The question addressed here is at which pressure the change in volume per atom of SiPbC2 (Pmm2) reaches −1.10 %, within 0.10 %, and calculations with VASP 6.6.1 at the r2SCAN+rVV10 level are used to answer it. It should be kept in mind that the available settings are limited to 0.5, 1, 1.5 and 2 GPa.

Starting at 1 GPa, one obtains −2.00 %. Being too low, the value calls for a second run to find the direction, and at 2 GPa this yields −3.56 %. Linear estimation from the two most recent results places the target near 0.42 GPa. The closest setting on offer is 0.5 GPa, where the result is −1.08 %. This value is within the tolerance of the target, so no further runs were needed, and the search was complete after three runs.